Tuning the lattice parameter a of SnC (P6_3mc) by varying the pressure

We sought the pressure at which the lattice parameter a of SnC (P6_3mc) reaches 3.52 Å, within 0.01 Å. The lattice parameter a was calculated with CHGNet 0.3.0+D3(BJ) in the chgnet package. Only 0, 3, 6 and 12 GPa are available as settings for the runs.

A first calculation at 0 GPa yields 3.57 Å.

It is known that pressure usually shortens the lattice parameters. The result so far was too high, so the next setting was 6 GPa. This gave 3.52 Å. This is within the tolerance, and the search ends.